Matching a target volume per atom in ZnS (rock salt) by varying the biaxial strain in the (001) plane

For ZnS (rock salt), a volume per atom of 15.690 Å³ is wanted, within 0.020 Å³. The biaxial strain in the (001) plane that gives it is found from PBEsol calculations in VASP 6.6.1. Available settings: -2.4, -1.6, -0.8 and 0 %. No other settings can be run.

The first run is made at 0 %. It gives 15.822 Å³. −1.6 % is chosen next. The reason is that the current value is too high and stretching a crystal usually gives it more volume. The run at −1.6 % gives 15.551 Å³. By a linear estimate, about −0.78 % is needed. This is rounded to −0.8 %. There, 15.684 Å³ is obtained. With this, the tolerance is met after three runs. No further runs are made.